## Finding the biaxial strain in the (0001) plane that gives K3P (P6_3/mmc) a chosen band gap

Using HSE06 in Quantum ESPRESSO 7.5, we look for the biaxial strain in the (0001) plane that brings the band gap of K3P (P6_3/mmc) to 0.81 eV, within 0.01 eV. For the structure relaxation, r2SCAN was used, which is not the method behind the values shown here. The set of allowed settings is limited to 0, +1.2, +2.4 and +3.6 %.

We start at 0 %. This gives 0.83 eV.

The first run was made at an extreme setting, and the result was above the target. This leaves settings on one side only. We therefore try +2.4 % next and obtain 0.76 eV.

A linear estimate from the last two runs puts the target near +0.7 %. The nearest setting we can use is +1.2 %. It gives 0.80 eV.

This is within the tolerance, so the search ends after three runs.

Here is an overview of all the runs, given in the same order as they were made.

```
strain (%)  band gap (eV)
0                    0.83
2.4                  0.76
1.2                  0.80
```